Which of 11 films that contain arsenic has a band gap of 0.39 eV, within 0.08 eV? The band gap is calculated for one candidate at a time with PBE in the unnamed code.

Earlier calculations give the mean nearest-neighbour distance for every candidate, as the following table shows.

<table>
<tr><th>candidate</th><th>crystal structure</th><th>film</th><th>mean nearest-neighbour distance (Å)</th></tr>
<tr><td>Al4GaAs4P(11-20)</td><td>R3m</td><td>8.0 Å</td><td>2.43</td></tr>
<tr><td>CsRb4Ca2As3(100)</td><td>I4/mmm</td><td>8.2 Å</td><td>3.30</td></tr>
<tr><td>Ga2AsN(11-20)</td><td>R3m</td><td>3.6 Å</td><td>2.01</td></tr>
<tr><td>GaIn3As4(11-20)</td><td>R3m</td><td>6.5 Å</td><td>2.60</td></tr>
<tr><td>Al2AsP(11-20)</td><td>R-3m</td><td>5.5 Å</td><td>2.54</td></tr>
<tr><td>Ta2AsP(100)</td><td>Imm2</td><td>5.1 Å</td><td>2.49</td></tr>
<tr><td>BAsO4(100)</td><td>I-4</td><td>4.6 Å</td><td>1.49</td></tr>
<tr><td>Ga4SbAs2P(010)</td><td>Cm</td><td>6.2 Å</td><td>2.45</td></tr>
<tr><td>Ga2SbAs(11-20)</td><td>P3m1</td><td>8.4 Å</td><td>2.51</td></tr>
<tr><td>In6Sb3AsP2(10-10)</td><td>P31m</td><td>13.4 Å</td><td>2.65</td></tr>
<tr><td>GaAs(110)</td><td>zinc blende</td><td>16.3 Å</td><td>2.47</td></tr>
</table>

In earlier results for films that contain arsenic, those with a larger mean nearest-neighbour distance mostly had a smaller band gap. This trend is used to decide which candidate to try next. Candidate 1 is Ga2AsN(11-20), giving 1.90 eV. Because the last result exceeds the target, In6Sb3AsP2(10-10) is taken next for its larger mean nearest-neighbour distance of 2.65 Å. Its result is 0.45 eV. This crystal is the one that was looked for, so the search ends here.